Among 12 crystals of space group P-3m1, I look for an elastic constant C44 of 24.70 GPa within 4.00 GPa. Each candidate is calculated in turn with SevenNet-l3i5 in SevenNet. The volume per atom of each candidate is known from earlier calculations and is listed in the table below.

| candidate | volume per atom (Å³) |
|---|---|
| Ba3HfTi2O9 | 13.7 |
| Ba2SrNb3O9 | 14.1 |
| TaNbN2 | 11.0 |
| Cs4NbPtF12 | 21.9 |
| LuGa2BiO6 | 13.0 |
| CdPb2Te3 | 33.1 |
| Al2Ni9Ge | 11.3 |
| Lu2YF9 | 14.3 |
| SrCa2Sb2 | 36.5 |
| CsAg3O2 | 26.2 |
| Nb4BPO2 | 12.4 |
| ZnCoTe2 | 20.1 |

Since earlier results for crystals of space group P-3m1 mostly pair a larger volume per atom with a lower elastic constant C44, I use the volume per atom to pick which candidate to try.

For the first candidate, Al2Ni9Ge, the calculation gives 66.44 GPa. With the result above the target, I move to Cs4NbPtF12, whose volume per atom of 21.9 Å³ is larger. The calculation gives 2.16 GPa. Following a straight line through the last two results, the target should lie near a volume per atom of 18.2 Å³. The closest remaining candidate, ZnCoTe2 at 20.1 Å³, gives 21.76 GPa. The value agrees with 24.70 GPa within the tolerance, so this crystal is the answer to the search.